GdScO3 (Pnma): adjusting the strain along [100] under uniaxial stress to set the mean nearest-neighbour distance

The task is to find the strain along [100] under uniaxial stress that gives GdScO3 (Pnma) a mean nearest-neighbour distance of 2.1475 Å within 0.0006 Å. Each run is a rigid-ion Morse calculation in LAMMPS. Calculations can only be done at -3, -1.5, 0, +1.5 and +3 %.

The first run, at 0 %, gives 2.1442 Å. So far the value is too low. The next setting follows from the fact that stretching a crystal usually moves its atoms apart, which points to +1.5 %. Its result is 2.1458 Å. A linear estimate from the last two points puts the target near +3.1 %. The closest setting that can be run is +3 %, and it gives 2.1473 Å. That meets the target within the tolerance, and the search ends there.